The task: find the pressure at which the change in volume per atom of Mn2PCl (R-3m) comes to -2.7 %, within 0.3 %. The runs use PBE in VASP. Each run must use one of the listed settings. These are 1.5, 3, 4.5 and 6 GPa.

We start at 6 GPa. The result is -9.2 %. The first run used the setting at one end of the range. Its result was too low. Only settings on one side remain, so 4.5 GPa comes next. It gives -7.2 %. Draw a straight line through the last two results. It hits the target at about 1.1 GPa. We run the nearest setting, 1.5 GPa, and get -2.7 %. That is close enough to -2.7 %. The search stops after three runs.